## Which of the crystals that contain caesium has the wanted band gap?

This section looks for a crystal among 13 crystals that contain caesium whose band gap is 1.80 eV, give or take 0.20 eV. Candidates are calculated one by one with LDA in CP2K. The geometries were taken from an earlier relaxation carried out with r2SCAN.

Each candidate's mean atomic mass is known in advance, as the following table shows.

| candidate | mean atomic mass (u) |
|---|---|
| Cs2ScCoBr6 (P-3m1) | 84.91 |
| CsLaAs (Imm2) | 115.58 |
| CsZnAs3O6 (R3) | 47.19 |
| Cs2AgBiCl6 (Fm-3m) | 79.54 |
| CsCSN (Pnma) | 47.75 |
| CsRbAl2As2O7 (Imm2) | 41.09 |
| CsCaBr3 (P6_3/mmc) | 82.54 |
| Cs2MnTe2 (Ibam) | 115.19 |
| Cs2Al2As2O7 (Imm2) | 44.74 |
| CsMnI3 (P6_3/mmc) | 113.71 |
| CsAgCl2 (Cmcm) | 77.92 |
| Cs2MgCdBr6 (P-3m1) | 88.20 |
| Cs4GeSnI11Cl (Cm) | 119.69 |

Earlier work on crystals that contain caesium suggests a helpful rule for them: where the mean atomic mass is higher, the band gap is mostly smaller. This guides the choice.

We begin with CsZnAs3O6, whose band gap comes out as 2.83 eV.

Since the result is above the target, the next candidate should have a higher mean atomic mass. We pick CsAgCl2 (77.92 u), which gives 1.91 eV.

So this crystal is the one sought, found in two runs.